Screening films that contain aluminium by band gap

This search goes through 13 films that contain aluminium looking for a band gap of 2.0 eV (tolerance 0.1 eV). Each candidate is calculated on its own, using PBE in Quantum ESPRESSO 7.5.

The table below gives the mean nearest-neighbour distance of each candidate, taken from earlier calculations.

| candidate | crystal structure | film | mean nearest-neighbour distance (Å) |
|---|---|---|---|
| AlAg(11-20) | R-3m | 5.9 Å | 2.666 |
| InAlN2(11-20) | P3m1 | 10.0 Å | 1.933 |
| AlCu(11-20) | WC type | 5.6 Å | 2.474 |
| Al3Ni2Cu2(001) | C2/m | 11.7 Å | 2.444 |
| AlCu2IN2(100) | I-4m2 | 7.6 Å | 2.023 |
| YAl3N4(100) | C2/m | 19.8 Å | 1.997 |
| Al2InP3(11-20) | P3m1 | 8.0 Å | 2.382 |
| Al3Ga2As5(11-20) | R3m | 4.1 Å | 2.421 |
| Al5Ni3Cu2(110) | P4/mmm | 4.1 Å | 2.480 |
| AlGaO3(0001) | R-3 | 4.5 Å | 1.822 |
| MnAlGe(100) | P4/nmm | 9.7 Å | 2.509 |
| Al4AsP3(11-20) | R3m | 7.9 Å | 2.361 |
| Al4GeO8(001) | C2/m | 22.8 Å | 1.808 |

Earlier work on films that contain aluminium suggests a rule of thumb: where the mean nearest-neighbour distance is larger, the band gap is mostly smaller. We follow it here.

Starting with InAlN2(11-20): 1.0 eV. That falls short. Trying a smaller mean nearest-neighbour distance with Al4GeO8(001) (1.808 Å) gives 1.9 eV. That settles it: this is the crystal we were looking for.